What biaxial strain in the (0001) plane gives Nb2C (CdI2 type) a minimum optical phonon frequency of 148 cm⁻¹, within 1 cm⁻¹? PBEsol calculations in VASP provide the answer. The choice is limited to 0, +0.8, +1.6 and +2.4 %, since runs are possible only there.

The search starts at 0 %, which gives 156 cm⁻¹. At the first setting, which lies at one end of those available, the value is too high. It follows that the next candidate is +1.6 %. This run gives 152 cm⁻¹. The target is still further on, so +2.4 % comes next. It gives 148 cm⁻¹. This meets the target of 148 cm⁻¹ within the tolerance after three runs.